At which pressure does TaRu2W (Pmmm) have a lattice parameter c of 5.7270 Å? A deviation of up to 0.0070 Å is accepted. The search uses PET-OMat-S calculations run in UPET. The set of accessible settings is limited to 0, 5, 10, 15 and 20 GPa.

The search starts at 10 GPa. The result is 5.7600 Å. The current value is too high. It is known that pressure usually shortens the lattice parameters. The next setting is chosen on that basis. The run uses 15 GPa. It gives 5.7268 Å.

The tolerance is met. The search concludes with two runs in total. The exact target of 5.7270 Å corresponds to about 14.97 GPa. This follows from interpolation between runs.